Using r2SCAN+rVV10 in the unnamed plane-wave code, we calculate the band gap of 10 crystals of space group Cmcm one by one until one comes within 0.1 eV of 1.2 eV.

For each candidate, the formation energy is already known from earlier calculations:

```
candidate  formation energy (eV/atom)
SrNiS2O                       −1.3657
Al3NiCuIr                     −0.4653
KY2CuS4                       −2.0114
MgSiO3                        −2.8958
RbY2CuS4                      −2.0059
Y2TlCuS4                      −1.7646
SrCuSeO                       −1.4732
FeCo3Ge                       −0.1585
CaCo2O4                       −1.8612
ZrNi                          −0.4593
```

Earlier results for crystals of space group Cmcm show that those with a higher formation energy mostly have a smaller band gap. We use that to pick the next candidate. Starting with SrCuSeO, we get 0.0 eV. The result is below the target, so we move to a lower formation energy and try RbY2CuS4, at −2.0059 eV/atom. It gives 1.2 eV. This is close enough to the target of 1.2 eV, so the search ends with this crystal after two runs.